For MgO (rock salt), the question is which uniaxial strain along z gives a pressure of 5.11 GPa, within 0.40 GPa. Calculations with PBE, run in the unnamed plane-wave code, are used to answer it. The runs were limited to -3, -2.5, -2, -1.5, -1, -0.5, +1.5, +2 and +2.5 %, and any answer has to be chosen from among these settings.

We begin at +2.5 %, where the calculation gives −3.32 GPa. Because stretching a crystal lowers the pressure in it, a result that is too low tells us which side to search on. The next run uses −0.5 % and gives 0.77 GPa. From the last two runs, a linear estimate places the target at roughly −3.68 %. The next run is at −3 %, the closest available setting, and yields 5.15 GPa. The value is within the tolerance, which completes the search after three runs.